My aim is a crystal among 12 films that contain calcium with a surface energy of 0.919 J/m², give or take 0.020 J/m². I run MACE-MPA-0 calculations in MACE for one candidate after another.

The table below gives the mean nearest-neighbour distance of each candidate, as known from earlier calculations.

```
candidate,crystal structure,film,mean nearest-neighbour distance (Å)
CaNi2As2(100),I4/mmm,6.2 Å,2.4556
CaYAgGe(100),C2/m,16.6 Å,2.8902
CaAg(001),Cmcm,7.0 Å,3.0169
Ca3Au(100),Pnma,3.9 Å,3.0960
CaO2(010),C2/c,3.5 Å,1.7688
CaMnO3(100),Pnma,5.4 Å,1.9447
Ca2BrN(11-20),R-3m,3.7 Å,2.4309
BaCaGa4P4(11-20),P-3m1,3.9 Å,2.4521
CaZn2Sb2(11-20),P-3m1,9.0 Å,2.7979
CaMg2Bi2(0001),P-3m1,15.2 Å,2.9667
CaMnSi(100),P4/nmm,7.8 Å,2.5143
CaLiN(010),Pnma,7.3 Å,2.0670
```

Earlier results for films that contain calcium indicate that the surface energy tends to be lower when the mean nearest-neighbour distance is larger, so I chose candidates with this in mind. I started with CaYAgGe(100). Its surface energy comes out as 0.592 J/m². The value is too low. So the next pick is Ca2BrN(11-20), whose mean nearest-neighbour distance is smaller, at 2.4309 Å. It gives 0.574 J/m². For Ca2BrN(11-20) the value moved the wrong way, contrary to what the rule of thumb suggests. So the mean nearest-neighbour distance does not decide everything, and I carry on. Since the result is too low, I moved to CaO2(010), whose mean nearest-neighbour distance is smaller at 1.7688 Å. The result is 1.008 J/m². From a linear estimate over the last two runs, the mean nearest-neighbour distance should be about 1.9046 Å. The closest remaining candidate is CaMnO3(100) at 1.9447 Å, which gives 0.937 J/m². With this result, I have found the crystal I was looking for, after four runs.